Task: among 11 crystals that contain lead, find one with an elastic constant C33 of 232.45 GPa, within 9.00 GPa. I compute one candidate at a time, using SevenNet-0 in SevenNet 0.13.0. From previous calculations, the candidates have the following formation energies:

```
candidate,formation energy (eV/atom)
TiSnPb2O6 (P4/mmm),-1.86
Al2SnPbO6 (R3),-2.09
Ge9Pb (R3m),0.07
Si4Ge5Pb (I-4m2),0.07
ZrHfPb2O6 (P4/mmm),-2.49
Rh6GePb (P-6m2),-0.07
Pb2Bi (P6/mmm),0.04
LaAlPbO4 (I4mm),-2.59
Sc4HgPb (P-6m2),-0.38
Sr2RuPbO6 (P4/mmm),-1.69
Pb3Se2S (P-3m1),-0.56
```

For crystals that contain lead, I know from earlier results that the elastic constant C33 is mostly lower when the formation energy is higher. I pick candidates accordingly.

1. I begin with Si4Ge5Pb and get an elastic constant C33 of 75.34 GPa.
2. Too low a result was obtained, and the next candidate, Sr2RuPbO6, was picked for its lower formation energy of −1.69 eV/atom. Its result is 192.16 GPa.
3. The last two results, joined by a straight line, point to a formation energy of about −2.30 eV/atom. I pick ZrHfPb2O6, at −2.49 eV/atom, and get 299.99 GPa.
4. A straight line through the last two results puts the target at a formation energy of about −1.99 eV/atom. Of those left, Al2SnPbO6 comes nearest, at −2.09 eV/atom. It gives 233.82 GPa.

This crystal meets the target. Done after four runs.